## Selection of a crystal with a given maximum zone-centre phonon frequency without LO shift from crystals of two elements

Objective: identify which of 12 crystals of two elements has a maximum zone-centre phonon frequency without LO shift of 100.07 cm⁻¹, within 10.00 cm⁻¹. The maximum zone-centre phonon frequency without LO shift is calculated for one candidate at a time with vdW-DF-cx in SIESTA. For guidance, the previously known mean atomic mass of each candidate is listed.

| candidate | structure | mean atomic mass (u) |
|---|---|---|
| ZrIn | CsCl type | 103 |
| LaHg | CsCl type | 170 |
| CsF | CsCl type | 76 |
| Al4Ni3 | C2/m | 41 |
| Ga2Pt | antifluorite | 112 |
| SiSn | wurtzite | 73 |
| VC | rock salt | 31 |
| PdAs2 | I4/mmm | 85 |
| Zn2Au | I4/mmm | 109 |
| TiSn | P6_3/mmc | 83 |
| VS2 | CdI2 type | 38 |
| GaRu | CsCl type | 85 |

Selection rule, valid for crystals of two elements: a higher mean atomic mass mostly indicates a lower maximum zone-centre phonon frequency without LO shift, according to earlier results.

1. The search begins with Ga2Pt, which gives 171.24 cm⁻¹.
2. Above target. Selecting a higher mean atomic mass: LaHg, mean atomic mass 170 u, result 96.18 cm⁻¹.

The search is complete: the crystal sought has been identified after two runs.